## Finding the biaxial strain in its plane at which Mo2SeS3 (single layer) reaches a wanted mean nearest-neighbour distance

This search targets a mean nearest-neighbour distance of 2.424 Å (within 0.001 Å) for Mo2SeS3 (single layer), varying the biaxial strain in its plane. All runs use vdW-DF-cx in VASP. Runs can be performed at 0, +0.5, +1 and +2 %, but not at any intermediate setting.

The first calculation, at 0 %, yields 2.418 Å. Because stretching a crystal usually moves its atoms apart, a value that is too low points toward +1 %. That run gives 2.425 Å. The result falls within the tolerance, and no further runs are needed. An interpolation between runs places exactly 2.424 Å near +0.857 %.